**Finding the biaxial strain in the (010) plane at which SiGeSn2O8 (Cmmm) reaches a target mean nearest-neighbour distance**

For SiGeSn2O8 (Cmmm), which biaxial strain in the (010) plane brings the mean nearest-neighbour distance to 1.864 Å, within 0.001 Å? We calculate it with rigid-ion Morse, using LAMMPS. The settings we can actually compute are -1.5, -1, -0.5 and 0 %, and no others.

The first calculation is at -1.5 %, and it gives 1.849 Å.

We are too low at the moment. We know that stretching a crystal usually moves its atoms apart. That points to -0.5 %, which gives 1.864 Å.

That is within the tolerance, so the search stops here.